The task is to find a crystal with a density of 4.77 g/cm³, within 0.20 g/cm³. There are 13 crystals of space group R-3m to choose from. We calculate them one by one with PBEsol in GPAW.

For each candidate we already know the mean atomic mass:

| candidate | mean atomic mass (u) |
|---|---|
| ZrTa | 136.09 |
| KInS2 | 54.51 |
| LuAgO2 | 78.71 |
| CoPtSi2Ge2 | 75.91 |
| K4VBiCl12 | 46.76 |
| KNa4CuSb2 | 54.77 |
| Sn2TeS | 99.27 |
| MnSe | 66.95 |
| SnP3 | 52.91 |
| MgZrBi2 | 133.37 |
| Pb2TeSe | 155.24 |
| NaCuCl2 | 39.36 |
| Ti | 47.87 |

For crystals of space group R-3m, earlier results link mean atomic mass and density. Where the mean atomic mass is higher, the density is mostly higher too. This helps us pick candidates. Our first choice is LuAgO2. The calculated density is 8.49 g/cm³. This lies above the target. So we move to a lower mean atomic mass. NaCuCl2 has 39.36 u and gives 3.55 g/cm³. The straight line through the last two results reaches the target at a mean atomic mass of about 49.08 u, and Ti (47.87 u) is closest among those left. It gives 4.75 g/cm³. So this is the crystal we were looking for.